## Choosing the pressure for AlNi3 (Fm-3m) to reach a set volume per atom

Which pressure gives AlNi3 (Fm-3m) a volume per atom of 10.061 Å³, within 0.030 Å³? To find out, we ran EAM calculations in LAMMPS at several settings. We were able to run the calculations at 0, 3, 6 and 12 GPa, and at no other settings.

Starting at 0 GPa, we obtain 10.641 Å³. With the value too high, the choice of the next setting follows from the fact that pressure lowers the volume per atom. Accordingly, 3 GPa is tried next, and it yields 10.479 Å³.

A straight line through the last two runs reaches the target at about 10.7 GPa. The nearest available setting is 12 GPa, which gives 10.078 Å³. Since this matches the target of 10.061 Å³ within the tolerance, no further runs are needed.